### Screening crystals of space group Cm that contain phosphorus for a wanted formation energy

Among 11 crystals of space group Cm that contain phosphorus, the goal is a formation energy of -0.4312 eV/atom, within 0.0300 eV/atom. Candidates are calculated individually with PET-OMAD-S using UPET 0.3.1.

From earlier calculations, the volume per atom of each candidate is already known:

```
candidate	volume per atom (Å³)
TaNbSbPS2	18.63
B4Sb2AsP	14.96
TaWMoP3	14.57
Al3Ga3Sb5P	27.20
Al5BP6	18.83
Al2Ga2InAs4P	23.24
Mg2Be4PN3	9.51
AlGa2InP4	21.43
Bi2Sb2P3Cl3	28.13
Al4Sb2AsP	25.07
TaNbAsP	16.33
```

In crystals of space group Cm that contain phosphorus, the volume per atom and formation energy have tended to move together in earlier results: a larger volume per atom mostly means a higher formation energy. That guides the search.

The first candidate, Al4Sb2AsP, gives -0.2784 eV/atom.

Since the result is too high, I moved to a crystal with a smaller volume per atom, namely AlGa2InP4 (21.43 Å³), which gives -0.3697 eV/atom.

The linear estimate from the last two results is a volume per atom of roughly 18.98 Å³. Al5BP6, with 18.83 Å³, is the closest of those left, and its result is -0.4247 eV/atom.

So this is the one, and the search ends after three runs.